**Screening crystals of space group Pm that contain sulfur for a target band gap**

Task: find which of 9 crystals of space group Pm that contain sulfur has a band gap of 1.3 eV, within 0.1 eV. The band gap is calculated for one candidate at a time, with r2SCAN in VASP 6.6.1. The crystal structures were relaxed beforehand with LDA.

For every candidate, the mean atomic mass is known in advance. It is given below.

```
candidate,mean atomic mass (u)
Zn8Cd2Te5Se4S,87
Mg3ZnCd4S8,53
Mg3Cd5S8,56
Ta3VS10,65
Mg3Zn4CdS8,44
Zn8Cd2TeSe4S5,68
Mg3Zn2Cd3S8,50
CdCoSb2S2,80
Na2H2SO,16
```

In earlier results for crystals of space group Pm that contain sulfur, mean atomic mass and band gap mostly move in opposite directions. A higher mean atomic mass points to a smaller band gap. The next candidate is picked on that basis. Run 1 is Ta3VS10. The band gap comes out at 0.0 eV. The value falls short. A crystal with a lower mean atomic mass should help. Mg3Zn4CdS8, at 44 u, gives 2.8 eV. By a straight line through the last two results, the target lies near 55 u in mean atomic mass. Mg3Cd5S8 is closest at 56 u. It gives 2.4 eV. Summary after three runs: the wanted crystal should have a mean atomic mass from 56 u to 65 u. This estimate comes from the results and the search rule. No remaining candidate fits the interval. The best result was 2.4 eV, for Mg3Cd5S8.